Goal: a Fermi velocity of 6.46 ×10⁵ m/s (tolerance 0.03 ×10⁵ m/s) for AlCuPt2 (P4/mmm), by adjusting the strain along [110] under uniaxial stress. Method: LDA in VASP. In this setup, runs are possible only at -1.5, 0, +1.5 and +3 %.

I started at 0 % and obtained 6.09 ×10⁵ m/s. The value is below the target. To find the direction, I tried −1.5 %, which gave 5.84 ×10⁵ m/s. I reversed the direction after that step and ran +1.5 %. The result was 6.28 ×10⁵ m/s. A straight line through the last two runs reaches the target at about +2.7 %. The nearest available setting is +3 %, which gave 6.45 ×10⁵ m/s. The result lies within the tolerance of the target, so no further runs are needed.